Calculations with PBE in GPAW 26.7.0 tell us at which biaxial strain in the (010) plane the mean nearest-neighbour distance of Cs4HBr2F (Cmmm) equals 3.156 Å within 0.002 Å. The available runs use -3.6, -2.4, -1.2 and 0 %, and nothing lies in between.

A first run at −2.4 % returns 3.139 Å.

The current result is too low. Since stretching a crystal usually moves its atoms apart, the next run moves to −1.2 %, which gives 3.156 Å.

With this value inside the tolerance, no further run is needed.